### The density of WMo3Te8 (Pm) as a function of the share of Te replaced by S

The aim here is to find the share of Te replaced by S at which WMo3Te8 (Pm) has a density of 5.743 g/cm³, to within 0.100 g/cm³, using PBE+D3(BJ) in VASP 6.6.1. Runs are only possible at the following settings: 0, 12.5, 87.5 and 100 %.

The search begins at 12.5 %, with a result of 8.204 g/cm³. Since the result is too high and the direction is not yet known, a second run at 87.5 % is needed. It yields 6.155 g/cm³. The step helped, though not enough. Continuing to 100 % gives 5.741 g/cm³. That is within the tolerance, so the search stops here. Between the runs, an interpolation suggests that 5.743 g/cm³ is reached exactly at about 99.9 %.